Tuning the minimum direct gap of Bi2Te2Se (single layer) through the biaxial strain in its plane

For Bi2Te2Se (single layer), the biaxial strain in its plane is varied until the minimum direct gap reaches 1.149 eV within 0.005 eV. Each run is a PBE calculation in GPAW. Results are available for 0, +1, +2 and +3 %, and nowhere in between.

A first calculation at 0 % yields 1.249 eV. A first run at the edge of the range gave a value that was too high. Because settings remain on one side only, +1 % is tried next. It gives 1.216 eV. Following a straight line through the last two points, the target should be reached near +3.0 %. At +3 %, the closest available setting, the result is 1.152 eV. That result is close enough to 1.149 eV, and the search stops after three runs.